Our target is a net spin moment per atom of 0.5 μB for GdPtBi (half-Heusler), with a tolerance of 0.1 μB. The quantity to vary is the share of Gd replaced by La. Calculations are done with r2SCAN in the unnamed plane-wave code. The allowed settings are 0, 25, 50 and 75 %, and no others.

Step 1: run at 25 %. The value is 1.8 μB. That is too high. A single point does not show the trend. A run at 75 % gives 0.6 μB. The value matches the target within the tolerance. The search is complete after two runs.